It is to be determined at which share of Ge replaced by Si the formation energy of MgGeN2 (Pna2_1) reaches −1.52 eV/atom, within 0.03 eV/atom. This is answered by calculations with LDA in VASP 6.6.1. No setting other than 0, 25, 50, 75 and 100 % can be used in a run.

Starting at 25 %, the first result is −1.06 eV/atom. This value is above the target. Since the direction of the required change cannot be inferred from a single run, a second run is made at 50 %, which gives −1.21 eV/atom. The direction of the last step was correct, but its size was too small. A further step to 100 % gives −1.52 eV/atom. The target is thereby met within the tolerance, so no further runs are made.